### Searching crystals of three elements for a given band gap

Among 11 crystals of three elements, the search looks for one with a band gap of 1.585 eV (within 0.100 eV). Each candidate is calculated separately with PBE+D3 in Quantum ESPRESSO. The geometries were not relaxed with the method used for the values here, but with PBEsol. The table below lists the mean atomic mass of each candidate, which was known before the search began.

| candidate | mean atomic mass (u) |
|---|---|
| CuSbS2 (Pnma) | 62.4 |
| Mg2TeS (P3m1) | 52.1 |
| SrCd2As2 (P-3m1) | 92.5 |
| SiGe5P8 (Pm) | 45.6 |
| Cd6Te5Se (Cm) | 116.0 |
| LiBiF6 (R-3) | 41.2 |
| LiSbF6 (R-3) | 30.3 |
| Na2MgSn (P6_3/mmc) | 47.2 |
| Hg2TeS (P3m1) | 140.2 |
| Mg2SnO4 (spinel) | 33.0 |
| GeSn4C3 (Amm2) | 72.9 |

Among crystals of three elements, earlier results suggest that the band gap mostly falls as the mean atomic mass rises. The search uses this to choose the next candidate.

LiBiF6 is calculated first, with a result of 2.854 eV.

That is above the target. The next candidate therefore has a higher mean atomic mass: GeSn4C3, at 72.9 u, which gives 0.000 eV.

Drawing a straight line through the last two points gives a mean atomic mass of roughly 55.3 u for the target, and the nearest remaining candidate, Mg2TeS (52.1 u), yields 1.542 eV.

It matches the target of 1.585 eV, so the search ends here.